**The bulk modulus of AlCo (CsCl type) as a function of the share of Co replaced by Ni**

We want to find the share of Co replaced by Ni at which the bulk modulus of AlCo (CsCl type) reaches 173.1 GPa, within 0.6 GPa. To answer this, we run PBEsol calculations in the unnamed plane-wave code. Only the following settings can be computed: 0, 25, 50, 75 and 100 %.

Our starting point is 50 %. There the result is 177.5 GPa.

Since the result is too high and one run does not show which way to move, a second run follows at 25 %. It yields 186.3 GPa.

We moved the wrong way, and the next run is at 75 %, on the other side. It yields 175.1 GPa.

That step helped, though not enough, so we continue to 100 %. The result there is 173.5 GPa.

This is within the tolerance, so the search ends here.